The task is to find a minimum direct gap of 1.63 eV, within 0.10 eV, among 10 crystals of space group C2/m that contain oxygen. Candidates are calculated one at a time using PBEsol in VASP. Below is the formation energy of each candidate, as obtained in earlier calculations.

```
candidate  formation energy (eV/atom)
LaAlAu2O4                       -1.93
LaInAu2O4                       -1.57
HfO2                            -3.60
LaGaAu2O4                       -1.60
Sr2ZnTeO6                       -2.12
LiCu7O4                         -0.59
Ta2CdO6                         -2.53
Sr2PtSO6                        -1.77
Ce3ZrO8                         -3.52
Ce3SnO8                         -3.00
```

The choice is guided by earlier results for crystals of space group C2/m that contain oxygen: where the formation energy is higher, the minimum direct gap is mostly smaller.

The first result, for Ce3SnO8, is 1.74 eV. To bring the value down, the next candidate has a higher formation energy. This is Ta2CdO6 at -2.53 eV/atom, giving 3.75 eV. With Ta2CdO6, the result moved away from the target despite its formation energy. The formation energy is therefore not all that counts, and we continue. Since the value is above the target, we turn to LiCu7O4, with a higher formation energy of -0.59 eV/atom. It returns 0.92 eV. The result falls short of the target. We move to a lower formation energy and take LaInAu2O4 (-1.57 eV/atom), which yields 1.41 eV. A linear estimate from the last two results gives a formation energy of about -2.01 eV/atom. The closest remaining candidate is LaAlAu2O4, at -1.93 eV/atom, which yields 1.55 eV. That meets the target of 1.63 eV within the tolerance. The search ends here, after five runs.